This search asks at which pressure the minimum direct gap of MgZnIn4O8 (F-43m) reaches 1.758 eV, within 0.020 eV. PBE calculations in GPAW 26.7.0 answer it. For this question, the data set offers runs at 0, 3, 6 and 9 GPa and nowhere else.

We start at 3 GPa and obtain 1.627 eV. That is too low, and one run does not show which way to go, so a second run follows at 0 GPa. It gives 1.529 eV. From a linear estimate through the last two points, the target lies near 7.0 GPa. We take 6 GPa, the nearest setting, and get 1.718 eV. We keep the direction and extend the step to 9 GPa, which returns 1.803 eV. No setting meets the target. The results at 6 GPa and 9 GPa, two neighbouring settings, bracket 1.758 eV, but neither lies within the tolerance. The closest is 6 GPa, with 1.718 eV, and a straight line between the two results reaches the target at about 7.4 GPa.